This problem asks for the thickness of a hydrogen-capped film with (0001) faces that brings the electron affinity of C (P6_3/mmc) to 0.97 eV, within 0.01 eV. Each run is an LDA calculation in ABINIT 10.8.3. The structures entering these calculations were taken from an earlier relaxation with r2SCAN. Runs are possible at 6.2, 8.3, 10.4 and 12.5 Å, and at no intermediate or other setting.

A first run is made at 12.5 Å. It gives 0.95 eV.

The first run, at the extreme setting, gave a value that was too low, which leaves only one direction open. The run at 8.3 Å comes next and yields 1.02 eV.

Since the results at 8.3 Å and 12.5 Å enclose the target, 10.4 Å is chosen next, between the two. The result is 0.97 eV.

The result agrees with the target of 0.97 eV within the tolerance, so the search is complete after three runs.

The table below summarises every run described so far, arranged in the order of execution.

```
thickness (Å),electron affinity (eV)
12.5,0.95
8.3,1.02
10.4,0.97
```